We look among 12 crystals that contain titanium for one whose band gap is 2.94 eV, to within 0.10 eV. Each candidate is calculated separately with LDA+U in SIESTA. Structure relaxation was done separately, with PBE. The mean atomic mass of every candidate is already known:

| candidate | mean atomic mass (u) |
|---|---|
| TiO2 (Pbca) | 26.6 |
| TiSi2O6 (C2) | 22.2 |
| PbTiO3 (I4/mcm) | 60.6 |
| ZrHfTi2O8 (C222) | 41.1 |
| MgTiO3 (R-3) | 24.0 |
| Y2HfTiO7 (Cm) | 46.9 |
| TiC2O6 (C222) | 18.7 |
| Ba2HfTiO6 (P4/mmm) | 59.7 |
| PbTiO3 (P4/mbm) | 60.6 |
| Ba2ZrTiO6 (Amm2) | 51.0 |
| Li2TiWO6 (R3) | 34.2 |
| Ba2ZrTiO6 (P4/mmm) | 51.0 |

For crystals that contain titanium, earlier results point one way: a higher mean atomic mass mostly comes with a smaller band gap. The choice of candidate follows this. The first crystal calculated is PbTiO3 (I4/mcm). Result: 1.93 eV. Below target. Next is ZrHfTi2O8, with a lower mean atomic mass of 41.1 u. Result: 2.48 eV. A straight line through the last two results puts the target at a mean atomic mass of about 24.8 u. Of the candidates left, MgTiO3 comes nearest, at 24.0 u, and gives 3.81 eV. The last two results, on a straight line, point to a mean atomic mass of about 35.2 u. Li2TiWO6 is closest with 34.2 u and gives 2.89 eV. That matches the target of 2.94 eV, so this crystal is the one, found after four runs.